### In-plane stress of Sc4InN5 (R-3m) as a function of biaxial strain in the (0001) plane, and where it meets the target

At what biaxial strain in the (0001) plane does the in-plane stress of Sc4InN5 (R-3m) come to 4.85 GPa, within 1.00 GPa? The runs below, done with LDA in VASP 6.6.1, answer this. I should say that runs are possible at -2, -1, +1 and +2 % and at nothing in between.

I started at -1 %, which gave -5.16 GPa. The value so far is too low. Since more stretching needs more tensile stress, the next setting belongs on the side that corrects this, so I tried +1 %, which gives 4.80 GPa. That meets the target within the tolerance, so there was no need to go further. In all, the search used two runs.